The biaxial strain in its plane at which MnPbI2Cl2 (single layer) reaches a target effective hole mass

The question here is which biaxial strain in its plane gives MnPbI2Cl2 (single layer) an effective hole mass of 2.239 mₑ, to within 0.010 mₑ. Calculations with revPBE, run in GPAW with local orbitals, are used to answer it. Lattice and atomic positions were taken from an earlier relaxation carried out with PBEsol. The possible settings for a run are limited to 0, +1.2, +2.4 and +4.8 %, so the answer has to be found among these values.

A first calculation at +1.2 % returns 2.185 mₑ. A second run at +4.8 % is needed, as the value is too low and one point alone cannot show which way to go. It yields 2.338 mₑ. A linear estimate from the last two points puts the target near +2.5 %, so the run is made at +2.4 %, the closest setting available, and gives 2.240 mₑ. That is within the tolerance, and no further run is needed.